To establish the pressure that gives Si3GeSnC3 (P3m1) a lattice parameter a of 3.0801 Å (tolerance 0.0010 Å), a series of GFN1-xTB calculations was performed with tblite. Runs are available at 0, 1.5, 3, 4.5 and 6 GPa and at no other settings.

At 0 GPa, the initial run gave a value of 3.0920 Å. The value obtained so far was too high. Since pressure usually shortens the lattice parameters, the next run used 3 GPa, which gave 3.0806 Å. With this value inside the tolerance, the search was concluded.